Screening crystals of three elements for a target Debye temperature

Suppose a Debye temperature of 627.3 K is required, within 20.0 K. Which of 13 crystals of three elements provides it? We calculate candidates one at a time, using MACE with MACE-MPA-0. The mean nearest-neighbour distance of each candidate is known from earlier calculations and is listed in the table below.

```
candidate  structure  mean nearest-neighbour distance (Å)
Zn5SeS4          R3m                               2.3670
ZnCdO2          P3m1                               2.0484
Mg2Hg3Te5       Imm2                               2.8433
SnPb2Te4        Ama2                               2.9273
InAu6Sn        P-6m2                               2.9211
NiAgPt2       P4/mmm                               2.7505
Ta4WMo5       P4/mmm                               2.7783
YPtSn2        P4/mmm                               3.1362
Ti4Al3C6    P6_3/mmc                               2.0705
NbAlO4          P2_1                               1.9266
Li6CS          P-6m2                               2.1949
TiTa2Ru3       P-3m1                               2.6955
ZrAlCu2      Heusler                               2.7037
```

Here we rely on earlier results for crystals of three elements, in which a larger mean nearest-neighbour distance mostly goes together with a lower Debye temperature.

A first calculation on YPtSn2 returns 205.7 K. To bring the value up, the next candidate has a smaller mean nearest-neighbour distance: Li6CS (2.1949 Å). It returns 524.0 K. Too low, then. Next is ZnCdO2, whose mean nearest-neighbour distance of 2.0484 Å is smaller, and it yields 289.7 K. Against the rule of thumb, the result for ZnCdO2 moved away from the target, so mean nearest-neighbour distance is not all that counts. The search continues. As the value falls short of the target, the next candidate should have a smaller mean nearest-neighbour distance. This is NbAlO4, at 1.9266 Å, which gives 619.1 K. This is the crystal we were looking for, so the search ends.